Calculations with PW91, carried out in SIESTA 5.4.2, are used to find the pressure at which RbLaCuO3 (Imm2) has a change in volume per atom of -2.3 %, to within 0.3 %. At settings other than 2, 4, 6 and 8 GPa, no runs could be done.

The calculation at 4 GPa serves as a starting point and gives -4.2 %. Being too low, the result calls for a change of setting whose direction is not yet known. The run at 8 GPa gives -7.4 %.

By a linear estimate based on the last two runs, the target lies at about 1.6 GPa. The next run is therefore at 2 GPa, with the result -2.1 %. With this value the tolerance is met, and the search is complete.